Suppose we want a crystal with a density of 1.69 g/cm³, give or take 0.30 g/cm³, among 12 crystals of space group I4/mmm. We calculate the density of the candidates one by one with PBE, using VASP 6.6.1.

The mean atomic mass is already known for every candidate and is listed in the table below.

| candidate | mean atomic mass (u) |
|---|---|
| YZr2O2 | 60.67 |
| Ba3Al | 109.74 |
| MgCd2Se3 | 81.01 |
| Si4C | 24.87 |
| Ca3O | 34.06 |
| GeSn2N2 | 67.61 |
| GaSn3 | 106.46 |
| BeC2 | 11.01 |
| B3C2 | 11.29 |
| Lu | 174.97 |
| B3C4 | 11.50 |
| Nb3Sn | 99.36 |

Among crystals of space group I4/mmm, earlier results show that the density is mostly higher when the mean atomic mass is higher. This guided which candidate we tried. The calculation for Nb3Sn, the first candidate, gives 8.69 g/cm³. We need to bring the value down, so the next crystal should have a lower mean atomic mass. We pick BeC2 (11.01 u) and get 1.57 g/cm³. This is the crystal we were looking for, so the search ends here after two runs.